Target Debye temperature among crystals of space group Pm-3m

This page records a search among 8 crystals of space group Pm-3m for a Debye temperature of 247.59 K, with a tolerance of 10.00 K. Each candidate is calculated in turn with PBE in SIESTA. Earlier calculations provide the mean nearest-neighbour distance for every candidate, shown here.

| candidate | mean nearest-neighbour distance (Å) |
|---|---|
| Sc3SnC | 2.457 |
| Cu4Br3Cl | 2.686 |
| Sc3SnN | 2.420 |
| La3AlP | 3.024 |
| Mg3GaAs | 2.734 |
| Sc3AlC | 2.445 |
| Mg3GaN | 2.344 |
| Mg3GaP | 2.655 |

Earlier results for crystals of space group Pm-3m show that those with a larger mean nearest-neighbour distance mostly have a lower Debye temperature, which guides the choice.

1. Starting with Sc3SnN, the result is 491.89 K.
2. Since the value is too high, a crystal with a larger mean nearest-neighbour distance comes next. That is Mg3GaAs, at 2.734 Å, and it yields 244.36 K.

That matches the target of 247.59 K, and the search stops after two runs.